### Target mean nearest-neighbour distance among crystals with the zinc-blende structure

Among 14 crystals with the zinc-blende structure, one with a mean nearest-neighbour distance of 2.36 Å (tolerance 0.03 Å) is sought. Each candidate is calculated in turn with MACE-MPA-0+D3(BJ) in MACE. Candidates with their known mean atomic mass:

| candidate | mean atomic mass (u) |
|---|---|
| InN | 64.4 |
| InAs | 94.9 |
| GaSb | 95.7 |
| CsBr | 106.4 |
| ZnSe | 72.2 |
| MgO | 20.2 |
| SnC | 65.4 |
| InSb | 118.3 |
| ZnS | 48.7 |
| CdS | 72.2 |
| AlP | 29.0 |
| GaN | 41.9 |
| ScN | 29.5 |
| HgS | 116.3 |

Guide: for crystals with the zinc-blende structure, earlier results show a larger mean nearest-neighbour distance mostly where the mean atomic mass is higher.

MgO comes first and yields 1.98 Å.

The result is too low. ZnS, with the higher mean atomic mass of 48.7 u, follows and gives 2.33 Å.

This matches 2.36 Å within the tolerance, so this crystal is the one looked for.